The task is to find which of 9 films with (111) faces has a work function of 4.551 eV, within 0.020 eV. The work function is calculated for one candidate at a time with PBEsol in VASP 6.6.1.

Earlier calculations have already provided the mean nearest-neighbour distance of these candidates. They are listed here.

```
candidate	crystal structure	film	mean nearest-neighbour distance (Å)
Sc3In(111)	–	8 Å, In at the surface	3.116
Al3Rh(111)	Cu3Au type	8.9 Å	2.627
GdPd3(111)	Cu3Au type	9.4 Å	2.819
Li2InCd(111)	–	8 Å, In at the surface	2.833
PtSn2(111)	fluorite	7.4 Å	2.769
NiSi2(111)	fluorite	12.4 Å	2.315
Zr(111)	fcc	10.3 Å	3.047
Ti2Al3Ir3(111)	–	9 Å, Ir at the surface	2.571
Fe3W(111)	Cu3Au type	6.2 Å	2.488
```

Among films with (111) faces, a larger mean nearest-neighbour distance has mostly gone with a smaller work function in earlier results, and the search uses this to choose the next candidate.

First up is Li2InCd(111), with a result of 4.259 eV. The target lies above this result, so the search continues with Al3Rh(111), which has a smaller mean nearest-neighbour distance of 2.627 Å. It yields 4.429 eV. From a straight line through the last two points, the target should lie near a mean nearest-neighbour distance of 2.479 Å. Among the remaining candidates, Fe3W(111) (2.488 Å) is closest, and it yields 5.283 eV. The linear estimate from the last two results is a mean nearest-neighbour distance of about 2.607 Å. We take Ti2Al3Ir3(111), the nearest candidate left with 2.571 Å, and obtain 4.553 eV. This crystal therefore meets the target of 4.551 eV, and the search is complete after four runs.